# Finding the pressure at which Cd2SnTeSe2 (P3m1) reaches a target lattice parameter c

The question for Cd2SnTeSe2 (P3m1) is this: at which pressure does its lattice parameter c come to 10.2296 Å, within 0.0100 Å? Calculations with SevenNet-0 in SevenNet will tell us. The only settings at which we can run the calculation are 0, 1.5, 3, 4.5 and 6 GPa.

Starting at 0 GPa, we obtain 10.3949 Å.
So far the result is too high. Physics tells us that pressure usually shortens the lattice parameters, and following that hint we move to 1.5 GPa, where the value comes out at 10.3168 Å.
A linear estimate from the last two runs places the target near 3.2 GPa. The nearest setting we can use is 3 GPa, and there the calculation gives 10.2357 Å.
Since this is within the tolerance of the target, the search ends at this point.